A target band gap among crystals of space group R3m

The question is which of 11 crystals of space group R3m has a band gap of 0.4 eV, within 0.1 eV. The band gap is calculated with WC in Elk 10.4.9, one candidate at a time. Geometries were taken from an r2SCAN relaxation done beforehand. For every candidate, the mean atomic mass is already available. The list follows.

| candidate | mean atomic mass (u) |
|---|---|
| BaTiO3 | 46.6 |
| KNbO3 | 36.0 |
| KNbSe3 | 73.8 |
| GaAlSb2 | 85.1 |
| In2AsP | 83.9 |
| BiSb | 165.4 |
| CoNiPt2Si2 | 94.0 |
| KNbS3 | 45.6 |
| In2SbAs | 106.6 |
| CuSiAsS | 49.7 |
| AlInAsP | 61.9 |

Among crystals of space group R3m, a higher mean atomic mass usually goes with a smaller band gap. The search uses this to pick the next candidate.

The first candidate is CoNiPt2Si2. Its band gap comes out as 0.0 eV. The last result is too low. A lower mean atomic mass should help, so KNbSe3 (73.8 u) is calculated. It gives 0.1 eV. The value is too low. The next crystal, CuSiAsS, has a lower mean atomic mass of 49.7 u. The result is 0.2 eV. The value falls short of the target. The search moves to a lower mean atomic mass. KNbS3 has 45.6 u and gives 0.5 eV. This crystal meets the target. No further candidates were checked.